At which share of O replaced by Cl does the distance to the site's neighbours of Al2Ga2SnO8 (C2/m) come to 1.957 Å, within 0.020 Å? We answer this with PBEsol calculations in the unnamed code. Calculations are only available at the following settings: 0, 2.5, 4.17 and 6.25 %.

We start at 4.17 %, which gives 2.426 Å.

Too high so far. Since one run gives no direction, we add a run at 0 % and get 1.964 Å.

That falls within the tolerance, which finishes the search after two runs.